**GaN (wurtzite): band gap against shear strain between [0001] and [1-100]**

Calculations with LAK in VASP are used to find a suitable shear strain between [0001] and [1-100] for GaN (wurtzite). The target is a band gap of 2.695 eV. The tolerance is 0.006 eV. The calculations start from structures that had already been relaxed with r2SCAN. Runs are possible only at the following settings: 0, +1.5, +3 and +4.5 %.

The search starts at 0 %. The result is 2.713 eV. An extreme setting was used first. Its result is too high. This leaves the settings on one side only. The workflow selects +1.5 % from them and obtains 2.684 eV. The target of 2.695 eV lies between the results for 0 % and +1.5 %. These two settings are neighbours in the available range. Neither result is within the tolerance. The closest is +1.5 %, with 2.684 eV. A straight line between the two results reaches the target at about +0.9 %.